Goal: the shear strain between [001] and [100] at which the minimum direct gap of Zr2HfSnO8 (Amm2) reaches 3.097 eV, within 0.006 eV. Calculations with PBE in CP2K answer this. The crystal structures were relaxed beforehand with PBEsol. Calculations can be run at 0, +2.25, +4.5 and +6.75 % and at no other settings.

Run 1 at 0 % gives 3.014 eV.

Since the first run, at an extreme setting, came out too low, settings on only one side are left. Next: +4.5 %, giving 3.096 eV.

The result meets the target of 3.097 eV within tolerance, and the search is complete.